Target transverse strain for NbMo3C2N2 (P3m1): a scan over strain along [11-20] under uniaxial stress

At which strain along [11-20] under uniaxial stress does NbMo3C2N2 (P3m1) have a transverse strain of 0.4 %, to within 0.1 %? We address this with MACE-MPA-0 calculations in MACE 0.3.16. The set of possible settings was limited to -1.6, -0.8, +0.8 and +1.6 %.

Run one is at +1.6 %, with a result of -0.5 %.

The value obtained so far is too low. Since a crystal that is stretched in one direction usually shrinks across it, the search moves to -0.8 %. This run gives 0.2 %.

Fitting a straight line to the last two runs points to about -1.49 %. We take -1.6 % as the nearest option. The result is 0.5 %.

The result is within the tolerance. No further runs are needed.